Problem: determine the strain along [001] under uniaxial stress that gives Ca3SbN (Pm-3m) a volume per atom of 22.782 Å³ ± 0.030 Å³. Method: PBE+D3, as run in SIESTA. For this question, the available settings are 0, +1.2, +2.4 and +3.6 % only.

The search starts at 0 %. The result there is 22.380 Å³.

The current value is too low, and stretching a crystal usually gives it more volume. Accordingly, +2.4 % is chosen next. It gives 22.765 Å³. This meets the target of 22.782 Å³ within the tolerance. The search is complete.